For WMoSe2S2 (P3m1), we are looking for the pressure that gives a band gap of 1.052 eV within 0.009 eV. Each run is a GLLB-SC calculation in GPAW. All geometries come from an earlier relaxation with PBE+D3(BJ). For now, the set of settings we can run is limited to 0, 0.5, 1, 1.5 and 2 GPa.

First up is the run at 0 GPa, which gives 1.146 eV. A value that is too high from the very end of the range narrows things down to one side. Our next run therefore used 0.5 GPa, and it returned 1.097 eV. Drawing a straight line through the last two results puts the target near 0.96 GPa. We ran the closest available setting, 1 GPa, and got 1.052 eV. That result falls inside the tolerance, which completes the search.